**Going through crystals that contain bromine to match a maximum zone-centre phonon frequency without LO shift**

Let's search 11 crystals that contain bromine for one whose maximum zone-centre phonon frequency without LO shift comes to 89.2 cm⁻¹, within 20.0 cm⁻¹, calculating one candidate at a time with PBEsol in Quantum ESPRESSO. Here is the mean atomic mass of each candidate, which is already known:

| candidate | structure | mean atomic mass (u) |
|---|---|---|
| K2IBr | P4/mmm | 71.25 |
| Cs2Cd2I3Br3 | R-3m | 111.11 |
| Cd3Br4F2 | I4/mmm | 77.20 |
| NaBrF | I4/mmm | 40.63 |
| Tl2BrF | P4/mmm | 126.92 |
| ScV2BrN2 | P-6m2 | 42.46 |
| Ag3BrCl2 | I4/mmm | 79.07 |
| Cs2NaScBr6 | Fm-3m | 81.32 |
| Na2IBr | P4/mmm | 63.20 |
| Rb2IBr | P4/mmm | 94.44 |
| SrBrF | P6_3/mmc | 62.17 |

Earlier results for crystals that contain bromine show that those with a higher mean atomic mass mostly have a lower maximum zone-centre phonon frequency without LO shift, so we use that to choose.

We start with Cs2NaScBr6, whose maximum zone-centre phonon frequency without LO shift comes out as 242.6 cm⁻¹. That is too high, so a crystal with a higher mean atomic mass comes next: Cs2Cd2I3Br3, with a mean atomic mass of 111.11 u. It gives 150.9 cm⁻¹. The value is too high. A crystal with a higher mean atomic mass is taken next, Tl2BrF (126.92 u), and gives 95.3 cm⁻¹. This is the crystal that meets 89.2 cm⁻¹, and we stop.